### Zr2HfN3 (P-3m1): strain along [11-20] under uniaxial stress required for a given density

This report covers a search for the strain along [11-20] under uniaxial stress that gives Zr2HfN3 (P-3m1) a density of 9.629 g/cm³ within 0.009 g/cm³, based on PET-OMAD-S calculations in UPET 0.3.1. The available settings are limited to -2.4, -1.2, 0, +1.2 and +2.4 %, and no runs are possible in between.

At 0 %, the first calculation yields 9.577 g/cm³.

Status: the value is too low. It is known that stretching a crystal usually lowers its density. Setting -1.2 % lies on the side this indicates, and its result is 9.623 g/cm³.

The search ends here, since the result is close enough to the target. Total: two runs.